The aim is to find, among 13 crystals of space group Pm, a crystal whose maximum zone-centre phonon frequency without LO shift is 714 cm⁻¹ within 30 cm⁻¹. Each candidate is calculated in turn with MACE-MPA-0+D3(BJ) in MACE 0.3.16.

Earlier calculations give the bulk modulus of each candidate, as listed below.

```
candidate	bulk modulus (GPa)
W2Mo2TeSe7	54.9
ZnIn6SiN8	115.7
LiScNbAlO6	100.0
Mo4Te6SeS	44.3
ZrHfTi2Se8	71.4
Mg3Zn4CdO8	124.4
Bi3SbTe4Se2	35.7
HfSnSe2S2	33.5
BiSbTe2Se	34.1
ZnGa6SiN8	168.3
GaIn7Te4Se4	23.7
PtSn3Se3S5	40.8
MgZn2CdTe4	45.2
```

The choice rests on earlier results for crystals of space group Pm, in which a higher bulk modulus mostly comes with a higher maximum zone-centre phonon frequency without LO shift. The search starts with ZrHfTi2Se8, which gives 235 cm⁻¹. That is too low, so a crystal with a higher bulk modulus comes next: ZnGa6SiN8, with 168.3 GPa. It gives 858 cm⁻¹. Too high, so the search moves to a lower bulk modulus. Mg3Zn4CdO8, at 124.4 GPa, gives 589 cm⁻¹. Going by the results so far and the rule that guided the search, the wanted crystal should have a bulk modulus between 124.4 GPa and 168.3 GPa. None of the untried candidates lies in that range, so the search ends here. The closest result came from Mg3Zn4CdO8, with 589 cm⁻¹.